This search concerns NiCu2Pt (C2/m). We want its lattice parameter a to come to 8.5948 Å, within 0.0030 Å, by choosing the pressure. Each setting is calculated with PET-OMat-S in UPET. Only a fixed set of settings is available. These are 0, 1.5, 3 and 4.5 GPa.

The first run is at 0 GPa. It gives 8.6612 Å. The last result was too high. The next step follows from the fact that pressure usually shortens the lattice parameters. We therefore try 1.5 GPa. The run gives 8.6382 Å. A straight line through the last two runs reaches the target at about 4.3 GPa. The nearest available setting is 4.5 GPa. It gives 8.5955 Å. The target of 8.5948 Å is met at 4.5 GPa, with 8.5955 Å. In total we made three runs.